# Finding a crystal with a set maximum zone-centre phonon frequency without LO shift among crystals of space group R3m

Which of 13 crystals of space group R3m has a maximum zone-centre phonon frequency without LO shift of 319 cm⁻¹, within 20 cm⁻¹? I calculate the maximum zone-centre phonon frequency without LO shift one candidate at a time with r2SCAN in the unnamed plane-wave code.

The table below lists the volume per atom of every candidate, taken from earlier calculations.

| candidate | volume per atom (Å³) |
|---|---|
| GaAlSb2 | 29.2 |
| AlGaIn2N4 | 13.2 |
| Cd5Se4S | 28.1 |
| Al2GaIn2As5 | 25.0 |
| Si3Ge5 | 21.7 |
| Al2Ga3As5 | 22.8 |
| Ga2In5N7 | 14.4 |
| Hf2GeSn | 22.4 |
| MgGeN2 | 11.9 |
| Ga5Sb3P2 | 25.3 |
| In4SbP3 | 28.0 |
| AlGaIn2P4 | 23.0 |
| AlGaIn2As4 | 25.6 |

For crystals of space group R3m, earlier results show volume per atom and maximum zone-centre phonon frequency without LO shift mostly moving in opposite directions: a larger volume per atom usually means a lower maximum zone-centre phonon frequency without LO shift. I pick candidates accordingly.

The first candidate is Al2GaIn2As5, and its maximum zone-centre phonon frequency without LO shift comes out as 373 cm⁻¹. Above the target, so the next candidate should have a larger volume per atom. AlGaIn2As4, at 25.6 Å³, gives 364 cm⁻¹. The result is above the target. Next is In4SbP3, whose volume per atom is larger at 28.0 Å³. It gives 323 cm⁻¹. This crystal fits the requirement. Search complete.